### Tuning the maximum zone-centre phonon frequency without LO shift of MgZn2CdS4 (P3m1) by strain along [0001] under uniaxial stress

Goal: a maximum zone-centre phonon frequency without LO shift of 380.2 cm⁻¹ (within 0.6 cm⁻¹) for MgZn2CdS4 (P3m1), reached by changing the strain along [0001] under uniaxial stress. Calculations were done with PBEsol in the unnamed plane-wave code. Runs were only possible at -3, -1.5, 0, +1.5 and +3 %.

At 0 %, the first calculation gave 377.9 cm⁻¹. Too low. With only one point the direction was unclear, so we ran a second calculation at -1.5 %, which gave 380.6 cm⁻¹. This was close enough to 380.2 cm⁻¹, which ended the search after two runs.